Out of 10 crystals that contain copper we seek one whose Fermi velocity is 5.955 ×10⁵ m/s to within 0.300 ×10⁵ m/s, computing the Fermi velocity for one candidate at a time with rev-vdW-DF2 in VASP. Earlier calculations give the mean nearest-neighbour distance for every candidate, as the following table shows.

```
candidate    structure  mean nearest-neighbour distance (Å)
CdCuO2          P4/mmm                                2.071
CuCl2             C2/m                                2.286
CuSe       zinc blende                                2.369
CuS           wurtzite                                2.238
CuS2              R-3m                                2.346
GaCuTeSe          I4mm                                2.551
CuPd2Sn          P-6m2                                2.624
Cu2AgAu         I4/mmm                                2.695
InCu2Au         P4/mmm                                2.750
CuPbTeS            R3m                                2.430
```

Among crystals that contain copper, a larger mean nearest-neighbour distance has mostly gone together with a higher Fermi velocity in earlier results. The search uses this as a guide.

The first run is for Cu2AgAu and gives 11.097 ×10⁵ m/s.

The value is too high. We move to a smaller mean nearest-neighbour distance and take CuS2 (2.346 Å), which gives 5.389 ×10⁵ m/s.

A straight line through the last two results puts the target at a mean nearest-neighbour distance of about 2.381 Å. Of the remaining candidates, CuSe comes nearest (2.369 Å), and it gives 5.222 ×10⁵ m/s.

This runs against the rule of thumb: the result for CuSe lies further from the target. The mean nearest-neighbour distance is therefore not the only thing that matters, and the search proceeds. Since the value is too low, the next crystal should have a larger mean nearest-neighbour distance. The choice is CuPbTeS, at 2.430 Å, and it yields 6.016 ×10⁵ m/s.

This value satisfies the tolerance, and the search among the crystals stops with this one.